The strain along [111] under uniaxial stress is adjusted until the density of SiC (zinc blende) lies within 0.008 g/cm³ of 3.129 g/cm³. Each run uses PW91 as implemented in GPAW. Only the settings -3, -1.5, 0, +1.5 and +3 % are accessible in the calculations.

The initial setting is 0 %. It gives 3.163 g/cm³. It is known that stretching a crystal usually lowers its density. With the current value too high, this fixes the side on which the next setting lies. The run at +3 % gave 3.086 g/cm³. The last two runs suggest, by a linear estimate, a setting of about +1.3 %. The closest available one is +1.5 %. It gives 3.124 g/cm³. The result meets the target of 3.129 g/cm³ within the tolerance. No further run is needed, and the search ends after three runs.

The complete set of runs is given below in the order of execution.

```
strain (%)  density (g/cm³)
0                     3.163
3                     3.086
1.5                   3.124
```